Screening crystals of space group R-3m that contain nitrogen for a target elastic constant C44

The goal is a crystal with an elastic constant C44 of 96.12 GPa, within 5.00 GPa, from a pool of 10 crystals of space group R-3m that contain nitrogen. Calculations with SevenNet-l3i5, run in SevenNet, check the candidates one by one. Earlier calculations give the formation energy of each candidate, as listed below.

| candidate | formation energy (eV/atom) |
|---|---|
| CaCN2 | −0.96 |
| ZrMoN2 | −0.89 |
| Hf2SiGe3N8 | −0.53 |
| GeSnN2 | 0.54 |
| Y2ScInN4 | −1.28 |
| Zr4HfN5 | −1.74 |
| KN3 | −0.22 |
| Y4AlN5 | −1.49 |
| Hf2Ti2CN3 | −1.57 |
| NbCrN2 | −0.52 |

Within crystals of space group R-3m that contain nitrogen, earlier results link a higher formation energy to a lower elastic constant C44 in most cases. That link steers the choice.

We begin with Hf2Ti2CN3. Its elastic constant C44 comes out as 161.42 GPa.

Since the result is too high, the search turns to Hf2SiGe3N8, whose formation energy is higher at −0.53 eV/atom. Its result is 55.74 GPa.

The last two results, taken along a straight line, suggest a formation energy of about −0.93 eV/atom. Among the remaining candidates, CaCN2 with −0.96 eV/atom lies closest. Its result is 12.45 GPa.

With CaCN2, the result drifts away from the target instead of toward it, so factors besides formation energy play a part. The search moves on. Since the result is too low, the search turns to Y4AlN5, whose formation energy is lower at −1.49 eV/atom. Its result is 95.00 GPa.

This crystal meets the target, and the search stops here.